The question is which share of F replaced by O brings the lattice parameter a of MgF2 (rutile) to 4.6213 Å, within 0.0020 Å. It is answered by r2SCAN calculations carried out with the unnamed code. Runs are available at 0, 3.12, 6.25 and 12.5 % and at no intermediate or further settings.

A first run at 12.5 % results in 4.6570 Å. The first run used a setting at one end of the available range, and the result was too high. Only settings on one side are therefore left, and 3.12 % was run next. It gave 4.6308 Å. The change was in the right direction but too small. Going further, to 0 %, gives 4.6220 Å. Since this is close enough to 4.6213 Å, the search is complete.